# Finding the biaxial strain in the (001) plane that gives SrZrAl2O6 (Imm2) its desired volume per atom

Calculations with rigid-ion Morse, performed in LAMMPS 22 Jul 2025, are used to locate the biaxial strain in the (001) plane at which SrZrAl2O6 (Imm2) has a volume per atom of 10.8 Å³, within 0.1 Å³. Within this study, a crystal can be computed at -0.8, 0, +0.8 and +1.6 % only.

An initial run is made at +0.8 %, and it gives 10.6 Å³.

It is well established that stretching a crystal usually gives it more volume. As the current result was too low, the setting +1.6 % was the sensible next choice, and it returned 10.8 Å³. That is close enough to the target of 10.8 Å³, so the search stops after two runs.